### Finding the biaxial strain in the (010) plane that gives Pd3Pt2IrGe3 (Pm) a chosen in-plane stress

For Pd3Pt2IrGe3 (Pm), we look for the biaxial strain in the (010) plane at which the in-plane stress equals -2.7 GPa within 0.5 GPa. Each run uses PET-OMat-S in UPET. The calculations cover only the settings -3, -1.5, +1.5 and +3 %.

The first run, at -3 %, gives -5.9 GPa. The value so far is too low. Since more stretching needs more tensile stress, the next run moves to -1.5 %, which gives -2.6 GPa. This meets the target -2.7 GPa within the tolerance and ends the search after two runs. An interpolation between the runs puts the exact value of -2.7 GPa near -1.55 %.